# Target volume per atom for FeCoB2 (I-4m2): search over biaxial strain in the (001) plane

At which biaxial strain in the (001) plane does the volume per atom of FeCoB2 (I-4m2) come to 7.801 Å³, within 0.010 Å³? Calculations with PBE in Quantum ESPRESSO are used to answer this. Runs can be performed at -2.25, -1.5, -0.75 and 0 %, and at no other setting.

Run 1 is made at 0 % and gives 7.947 Å³.

It is known that stretching a crystal usually gives it more volume. As the value was too high, the search moved to -1.5 %, and the result was 7.794 Å³.

The result agrees with the target of 7.801 Å³ within the tolerance, so no further runs were made.

By interpolation between the runs, the value 7.801 Å³ corresponds to about -1.431 %.